Finding a crystal with a given maximum zone-centre phonon frequency without LO shift among crystals that contain aluminium

Here is a search problem. Which of these 13 crystals that contain aluminium has a maximum zone-centre phonon frequency without LO shift of 750.4 cm⁻¹ to within 20.0 cm⁻¹? We answer it with SevenNet 0.13.0 at the SevenNet-0+D3(BJ) level, one candidate after another. The table below lists the volume per atom of each candidate, known from earlier calculations.

| candidate | volume per atom (Å³) |
|---|---|
| LaYAl2O6 (R32) | 10.56 |
| AlSe (C2/m) | 24.99 |
| Al2GaSb3 (P3m1) | 29.09 |
| Al2GaInSe6 (R3) | 21.89 |
| ScAl2InO6 (P2_1/c) | 10.96 |
| AlGa3In2N6 (P3m1) | 12.66 |
| ZnAlAsSe (R3m) | 22.64 |
| AlGa2InO6 (P-3m1) | 10.79 |
| YAlO3 (Imma) | 10.21 |
| ScAlGaInO6 (R3) | 10.71 |
| AlInSi2O7 (C2/m) | 10.85 |
| AlGaIn2O6 (R-3) | 10.71 |
| LuYAl2O6 (I-42m) | 9.95 |

This trend holds for crystals that contain aluminium in earlier results: a larger volume per atom mostly comes with a lower maximum zone-centre phonon frequency without LO shift. It helps us decide which candidate to try. The first candidate is AlGaIn2O6. Its maximum zone-centre phonon frequency without LO shift comes out as 655.0 cm⁻¹. Being below the target, the result points to a smaller volume per atom. For LuYAl2O6 (volume per atom 9.95 Å³), the calculation gave 798.2 cm⁻¹. Too high a result points to a larger volume per atom, and LaYAl2O6, at 10.56 Å³, is calculated next, yielding 751.5 cm⁻¹. So this crystal is the one we were looking for.